### A search among silver-doped crystals for a given substitution energy

Calculations with MACE-MPA-0 in MACE, one candidate at a time, are to find which of 10 silver-doped crystals has a substitution energy of 3.3 eV within 0.1 eV. The table below lists the distance to the site's neighbours of every candidate, taken from earlier calculations.

```
candidate,crystal structure,defect,mean distance to neighbours (Å)
CoNiSn4,P4/mmm,"Ag-doped, cell of 24 atoms",2.8578
Ti,P6/mmm,"Ag-doped, cell of 36 atoms",2.9811
Mg2Zn3O5,R3m,"Ag-doped, cell of 30 atoms",2.2525
FePdSi4,R-3m,"Ag-doped, cell of 24 atoms",2.6125
Mg3ZnS4,Pm-3m,"Ag-doped, cell of 32 atoms",2.7315
Cu2ZnSnSe4,I-42m,"Ag-doped, cell of 32 atoms",2.6194
LiMg2,P-3m1,"Ag-doped, cell of 24 atoms",3.1135
Ni2PtIrSi4,Pm,"Ag-doped, cell of 32 atoms",2.6981
Ni,fcc,"Ag-doped, cell of 27 atoms",2.5620
Ni3Si,Cu3Au type,"Ag-doped, cell of 32 atoms",2.5724
```

Since earlier results for silver-doped crystals mostly pair a larger distance to the site's neighbours with a lower substitution energy, the search is steered accordingly.

First, Ag-doped Ni2PtIrSi4 is calculated, giving 2.0 eV. This result is too low, so a crystal with a smaller distance to the site's neighbours is taken next: Ag-doped Ni, with a distance to the site's neighbours of 2.5620 Å. It gives 1.2 eV. Contrary to the rule of thumb, Ag-doped Ni lies further from the target, which shows that the distance to the site's neighbours does not decide alone. The search continues. Since the result is too low, Ag-doped Mg2Zn3O5 is taken next, with its smaller distance to the site's neighbours of 2.2525 Å. It gives 3.3 eV. This is the crystal in question, and no further candidates need be examined.